Calculations with PBEsol in GPAW are used to find at which share of C replaced by B the lattice parameter c of WMoC2 (Pmm2) comes to 5.0213 Å, within 0.0010 Å. Runs could be performed at 0, 6.25, 12.5 and 25 % and at no other settings.

To begin with, a run at 12.5 % gives 5.0251 Å.

This is too high, and one run does not show which way to go, so a second run is made at 25 %. It gives 5.0393 Å.

A straight line through the last two runs reaches the target at about 9.2 %. The nearest available setting is 6.25 %, which gives 5.0214 Å.

Since this is within the tolerance of the target value, the search was complete after three runs.